## Screening crystals of four elements by maximum zone-centre phonon frequency without LO shift

One at a time, 17 crystals of four elements are calculated with PET-OMat-S in UPET until one shows a maximum zone-centre phonon frequency without LO shift of 603.3 cm⁻¹, within 20.0 cm⁻¹.

Values of the mean nearest-neighbour distance for all candidates are available from earlier calculations and appear below.

| candidate | structure | mean nearest-neighbour distance (Å) |
|---|---|---|
| TaNbWSi6 | P2 | 2.57 |
| In2Au3Pd2Ge3 | P2/m | 2.71 |
| KLaZr2Se6 | P4/mmm | 2.82 |
| Li2ScTaRh4 | R-3m | 2.62 |
| ZrHf3CN3 | R3m | 2.27 |
| ZrHfSiSe6 | P3m1 | 2.66 |
| Zr2Ti2Si3Ge | Pm | 2.57 |
| Ni2Pd2Si3Sn | Pm | 2.37 |
| Cd4SnSe3S2 | R-3m | 2.83 |
| CrInCoCu | P4mm | 2.57 |
| Ti2NiIrGe2 | Pmn2_1 | 2.50 |
| Zr3V2CN4 | R-3m | 2.20 |
| Al2BAs2P | P3m1 | 2.25 |
| FeCu2Se2S | P3m1 | 2.33 |
| LiMn2CuO4 | P-1 | 1.85 |
| K2BiSbS4 | C2/m | 2.91 |
| VGaGeC | R3m | 2.04 |

Among crystals of four elements, a larger mean nearest-neighbour distance has mostly gone with a lower maximum zone-centre phonon frequency without LO shift in earlier results, and this guides the search.

The first candidate is ZrHfSiSe6, and its maximum zone-centre phonon frequency without LO shift comes out as 227.5 cm⁻¹.

Too low a result calls for a smaller mean nearest-neighbour distance, and Zr3V2CN4, with 2.20 Å, gives 607.1 cm⁻¹.

Since this is within the tolerance of the target value, this crystal is the one that was looked for, found after two runs.